Finding a match in basal-plane phonon-limited resistivity at 300 K among crystals of space group P4/nmm

The question is which of 13 crystals of space group P4/nmm has a basal-plane phonon-limited resistivity at 300 K of 38.2 μΩ cm, within 1.0 μΩ cm. I calculated the basal-plane phonon-limited resistivity at 300 K with PBEsol in the unnamed plane-wave code, one candidate at a time.

Earlier calculations give the following Drude plasma energy for the candidates:

<table>
<tr><th>candidate</th><th>Drude plasma energy (eV)</th></tr>
<tr><td>HfNbN</td><td>4.766</td></tr>
<tr><td>TiCuMo</td><td>4.636</td></tr>
<tr><td>VSiGe</td><td>4.513</td></tr>
<tr><td>YTiGa</td><td>2.631</td></tr>
<tr><td>WMo</td><td>7.618</td></tr>
<tr><td>ScHfSn</td><td>3.004</td></tr>
<tr><td>ZrAg</td><td>4.591</td></tr>
<tr><td>TiGeSb</td><td>4.000</td></tr>
<tr><td>TiCd</td><td>4.338</td></tr>
<tr><td>RuSiGe</td><td>3.426</td></tr>
<tr><td>ZrTiSi</td><td>3.717</td></tr>
<tr><td>ZrTiGe</td><td>3.632</td></tr>
<tr><td>PtRu</td><td>7.516</td></tr>
</table>

What helps here is that, in earlier results for crystals of space group P4/nmm, a higher Drude plasma energy has mostly come with a lower basal-plane phonon-limited resistivity at 300 K. So the Drude plasma energy can guide which one to check. Starting with WMo, the calculated basal-plane phonon-limited resistivity at 300 K is 6.2 μΩ cm. Too low. Moving to a lower Drude plasma energy, the next candidate is HfNbN (4.766 eV), which gives 21.5 μΩ cm. The value falls short, so the search moves to a lower Drude plasma energy. ZrTiGe, with 3.632 eV, comes out at 38.1 μΩ cm. This crystal fits 38.2 μΩ cm, which means the search is over after three runs.